The question is at which pressure the density of Al2Cu2Ag2Au3 (P3m1) reaches 11.88 g/cm³, within 0.03 g/cm³. Calculations with PET-OMat-S in UPET 0.3.1 answer it. Calculations are available only at 0, 1.5, 3, 4.5 and 6 GPa.

The first setting tried is 0 GPa. The calculation gives 11.47 g/cm³.

The last value was too low. It is known that pressure raises the density. We therefore try 1.5 GPa. With this setting the result is 11.61 g/cm³.

The last two runs define a straight line. That line meets the target at about 4.4 GPa. The next run is at the nearest available setting, 4.5 GPa, and gives 11.88 g/cm³.

This value is close enough to 11.88 g/cm³. The search ends after three runs.

The following table collects every run described so far. The rows follow the order of the calculations.

```
pressure (GPa)  density (g/cm³)
0                         11.47
1.5                       11.61
4.5                       11.88
```